The task is to determine the share of As replaced by Sb that brings the lattice parameter c of AlAs (NiAs type) to 6.191 Å within 0.020 Å. All runs use OFR2 in VASP 6.6.1. The accessible settings are limited to 0, 33.3, 66.7, 83.3 and 100 %.

Run 1 at 33.3 %: 6.062 Å. The result is below the target. A second run at 66.7 % is needed to see which way to go, and it gives 6.188 Å. This is within tolerance of the target, and the search ends.